# Finding the pressure that gives Rh (hcp) the wanted mean nearest-neighbour distance

We want to find the pressure at which Rh (hcp) has a mean nearest-neighbour distance of 2.6627 Å, give or take 0.0009 Å. To find it, we run r2SCAN in VASP. Runs exist for 0, 1.5, 3, 4.5 and 6 GPa. Those are the only settings we can pick from.

Starting at 4.5 GPa, the result is 2.6666 Å. The current value is too high. It is known that pressure usually brings the atoms closer together. Following that, the next setting is 6 GPa, with a result of 2.6624 Å. That is within the tolerance, so the search ends here, after two runs. If we interpolate between the runs, exactly 2.6627 Å would come at about 5.89 GPa.